The question is which of 10 crystals that contain silicon has a minimum direct gap of 5.4 eV, within 0.1 eV. We calculate the minimum direct gap one candidate at a time with r2SCAN+rVV10 in the unnamed plane-wave code.

From earlier calculations, the candidates have the following values of mean nearest-neighbour distance:

```
candidate  structure  mean nearest-neighbour distance (Å)
SiGeS4         P-4m2                                 2.19
SiPS3             Pc                                 2.09
MgSiGe2O5       P3m1                                 1.90
Si2Sn           P3m1                                 2.47
Si6PbC7          R3m                                 1.90
ZnSiN2           R3m                                 1.77
Si5GeC6         P3m1                                 1.89
SiGeO4        I4_1md                                 1.78
Si2GeO6         C222                                 1.62
Si4Sn            R3m                                 2.39
```

Among crystals that contain silicon, those with a larger mean nearest-neighbour distance mostly have a smaller minimum direct gap, judging by earlier results. That shapes which candidate we try.

We start with MgSiGe2O5. Its minimum direct gap is 0.4 eV.

The result is below target, so a smaller mean nearest-neighbour distance is called for. Si2GeO6 has 1.62 Å and comes out at 5.4 eV.

So this is the one, and the search ends here.